Candidates are 13 crystals that contain palladium. Want longitudinal speed of sound at 5.63 km/s, within 0.06 km/s. PET-OMat-S in UPET, one at a time. Below is the volume per atom for every candidate, taken from earlier calculations.

| candidate | structure | volume per atom (Å³) |
|---|---|---|
| MnCuPd2 | Pmmm | 14.29 |
| CoNiPdRu | Pmmm | 12.83 |
| Fe2CoPd | Cmmm | 12.72 |
| Pd3Pt2RuSi3 | Pm | 14.63 |
| PdPtTe2 | P-3m1 | 22.19 |
| PdRuGe | half-Heusler | 16.26 |
| PdPtSn2 | P-3m1 | 20.79 |
| Fe2Ni2Pd3Pt | Amm2 | 13.57 |
| Pd2Ir7 | P-31m | 14.65 |
| CoPdPt | P3m1 | 14.18 |
| Ni2PdPt | R3m | 13.37 |
| Ti4PdPt3Ge4 | P-43m | 17.84 |
| PdW2B2 | Immm | 11.51 |

We pick using a trend seen before in crystals that contain palladium. Those with a larger volume per atom mostly have a lower longitudinal speed of sound. The trend is not assumed beyond crystals that contain palladium.

Started with Fe2Ni2Pd3Pt. Got 4.67 km/s.

This is below the target, so a crystal with a smaller volume per atom is next: Fe2CoPd, with 12.72 Å³. It gives 5.13 km/s.

From the last two results, a straight line points to a volume per atom of about 11.80 Å³. Ran PdW2B2 (11.51 Å³): 5.63 km/s.

So this crystal meets the target of 5.63 km/s. Search finished after three runs.